## Finding the biaxial strain in the (001) plane that gives Ge2SnN4 (Imma) a chosen density

The question is which biaxial strain in the (001) plane brings the density of Ge2SnN4 (Imma) to 7.042 g/cm³, within 0.020 g/cm³. Calculations with PET-OMAD-S in UPET answer it. The available settings are -2, -1, 0, +1 and +2 %. No others can be run.

First setting: 0 %. Result: 6.883 g/cm³. The value so far is too low. It is known that stretching a crystal usually lowers its density. This points to −1 %. The run there gave 6.966 g/cm³.

A straight line through the last two runs reaches the target near −1.9 %. The nearest available setting is −2 %. It gives 7.051 g/cm³. This meets the target of 7.042 g/cm³ within the tolerance. The search stops after three runs.